Mean nearest-neighbour distance among crystals of 5 elements

Exercise: which of 9 crystals of 5 elements has a mean nearest-neighbour distance of 2.435 Å, within 0.030 Å? The mean nearest-neighbour distance is calculated one candidate at a time with SevenNet-0 in SevenNet. For all candidates, the mean atomic mass is available beforehand:

```
candidate      structure  mean atomic mass (u)
Cd3Pb3Te3SeS2         Cm                   124
SrMgHfTiO6         F-43m                    43
HfTaNbVC4            R3m                    69
CaH2Se3CCl          C2/m                    41
BaSrDyNbO6         F-43m                    58
ScAl2InCd2O8          Pm                    40
CaTiSnPbO6         F-43m                    51
NbW4MoSi8Ge4        Amm2                    80
K2InTlSe2O2         Pmm2                    73
```

Among crystals of 5 elements, a higher mean atomic mass mostly goes with a larger mean nearest-neighbour distance, according to earlier results. The search uses this rule.

We begin with BaSrDyNbO6 and obtain 2.237 Å. The result is below target, so a higher mean atomic mass is called for. K2InTlSe2O2 has 73 u and comes out at 2.422 Å. This is the required crystal. The search took two runs.